At which biaxial strain in the (11-20) plane does the mean nearest-neighbour distance of Cd2SeS (P3m1) reach 2.586 Å, within 0.001 Å? Calculations with MACE-MPA-0+D3(BJ) in MACE answer the question. Calculations are available only at 0, +0.75, +1.5 and +2.25 %.

A first run at +2.25 % yields 2.600 Å. So far the value is too high. It is known that stretching a crystal usually moves its atoms apart, and this points to +0.75 % as the next setting. The calculation there gives 2.586 Å. This meets the target of 2.586 Å within the tolerance, which ends the search.